### Finding the pressure that gives B2PN (Amm2) a set lattice parameter a

GFN1-xTB calculations in tblite are used to find the pressure at which B2PN (Amm2) has a lattice parameter a of 6.18 Å, to within 0.03 Å. Only the settings 0, 1, 2 and 3 GPa are open for runs.

At 0 GPa the calculation gives 6.73 Å. So far the result is too high. Because pressure usually shortens the lattice parameters, the search moves to 1 GPa. The result there is 6.49 Å.

On a straight line through the last two runs, the target falls at about 2.3 GPa. The run at 2 GPa, closest to that, gives 6.32 Å. A straight line through the last two runs reaches the target at about 2.8 GPa. Nearest available setting: 3 GPa, giving 6.19 Å. This meets the target within the tolerance, and no further runs are needed.